Finding the biaxial strain in the (0001) plane at which Si4SnC5 (P3m1) reaches a set density

Goal: a density of 4.144 g/cm³ for Si4SnC5 (P3m1), within 0.010 g/cm³, by adjusting the biaxial strain in the (0001) plane. All runs use GFN1-xTB in tblite. The workflow only runs at a fixed set of settings, so I can choose among -3.6, -2.4, -1.2 and 0 % and no other values.

My first run is at -3.6 % and gives 4.398 g/cm³. The value so far is too high. Since stretching a crystal usually lowers its density, I moved to -2.4 %, which gave 4.314 g/cm³. A straight line through the last two runs reaches the target at about 0.0 %. The nearest available setting is 0 %, which gives 4.151 g/cm³. This result is close enough to the target of 4.144 g/cm³, and I end the search after three runs.